The aim is to identify the pressure for which the lattice parameter a of Ba2SrSi6N2O12 (P3) equals 7.4897 Å to within 0.0100 Å. This is addressed by calculations with MACE 0.3.16 at the MACE-MPA-0 level. The set of settings for which runs are possible is limited to 0, 3, 6 and 12 GPa.

At 0 GPa, a value of 7.5648 Å is obtained. The last value was found to be too high. This points to the side of 6 GPa, because pressure usually shortens the lattice parameters, and a value of 7.4225 Å was obtained with that setting. Assuming a linear dependence between the last two points, the target would be reached at about 3.2 GPa. At 3 GPa, the nearest setting available, 7.4844 Å is obtained. This is within the tolerance of the target, 7.4897 Å, and the search was ended after three runs.